Question: which of 10 crystals that contain tin has a longitudinal speed of sound of 3.7 km/s, within 0.2 km/s? We calculate the longitudinal speed of sound with SevenNet-0 in SevenNet, one candidate at a time. From earlier calculations, the mean nearest-neighbour distance of each candidate is already known:

| candidate | structure | mean nearest-neighbour distance (Å) |
|---|---|---|
| Ni2CuAg3Sn2 | P-4m2 | 2.7532 |
| HfSi2SnO8 | I-4m2 | 1.7251 |
| Si7SnC8 | Pm | 1.9090 |
| CdSnP2 | Amm2 | 2.5271 |
| Si4Ge5Sn | Cm | 2.4443 |
| SnCO4 | P2 | 1.5322 |
| ZrNiSn | half-Heusler | 2.6679 |
| Mn5CoSn6 | Immm | 2.6826 |
| SiGeSn2O8 | P2 | 1.8676 |
| Si2GeSn3Se12 | P1 | 2.4013 |

Earlier results on crystals that contain tin link the two properties. Where the mean nearest-neighbour distance is larger, the longitudinal speed of sound is mostly lower, and this guides which candidate to try.

The first crystal calculated is Mn5CoSn6. Result: 4.2 km/s.

Too high. So next a crystal with a larger mean nearest-neighbour distance: Ni2CuAg3Sn2, whose mean nearest-neighbour distance is 2.7532 Å. It gives 3.6 km/s.

That settles it. This crystal is the one looked for.